Picking one of the crystals that contain indium by its band gap

We search 13 crystals that contain indium for a band gap of 0.76 eV, allowing 0.08 eV either way. One candidate at a time, the band gap is calculated with optB88-vdW in SIESTA. The atomic positions and cell shapes were relaxed in advance, using PBEsol. We already know the mean atomic mass of all candidates, as the following table shows.

```
candidate,structure,mean atomic mass (u)
Ga2InBi3N6,P3m1,80.4
GaIn2As3,I-4m2,87.4
AlIn3N4,R3m,53.4
AlGaIn2Sb2As2,Pc,90.0
Sc3InN4,Pmmm,38.2
MgGa3InCdO8,R3m,42.0
GaInN2,R-3m,53.1
Ga2InP3,Imm2,57.9
GaIn2N3,P-3m1,56.9
LaInO3,cubic perovskite,60.3
Ca2In2O5,Ima2,43.3
AlGa3In2N6,P31m,45.8
GaInBiSb,R3m,128.8
```

When choosing among crystals that contain indium, it helps that a higher mean atomic mass has mostly gone with a smaller band gap in earlier results for such crystals. We let this guide the search.

The search opens with Ga2InBi3N6, whose calculated band gap is 0.00 eV.

The value lies below the target, so we turn to AlIn3N4, whose mean atomic mass of 53.4 u is lower. It comes out at 0.28 eV.

That is too low, so next we take a crystal with a lower mean atomic mass: Sc3InN4, whose mean atomic mass is 38.2 u. It gives 0.72 eV.

This is the crystal we were looking for.